You wanted to know at which thickness of a film with (10-10) faces Hf (hcp) has a density of states near the Fermi level of 1.276 states/eV per atom, to within 0.004 states/eV per atom. I ran PBEsol in GPAW at several settings to find out. Runs are possible at 5.5, 8.2, 11 and 13.7 Å and at no setting in between.

The first run, at 8.2 Å, gave 1.285 states/eV per atom.

The value was above the target, so I added a run at 11 Å to see the direction. That gave 1.274 states/eV per atom.

Since that falls inside the tolerance, no further runs were needed. In total it took two runs.